For InAlN2 (P-6m2), we want to find the pressure at which the density comes to 6.082 g/cm³, within 0.020 g/cm³. We answer this with calculations using PET-MAD-S 1.6 in UPET. To answer this, we work with a short list of settings: 0, 4, 8 and 16 GPa. No other settings can be used for the runs.

To start, we run the calculation at 0 GPa. It gives 5.631 g/cm³. The value so far is too low. We know that pressure raises the density, so the next setting should lie on the side this points to. We try 8 GPa, which gives 5.864 g/cm³.

A straight line through the last two runs reaches the target at about 15.5 GPa. The nearest setting available is 16 GPa, and it gives 6.073 g/cm³. Because this is within the tolerance, the search is finished after three runs.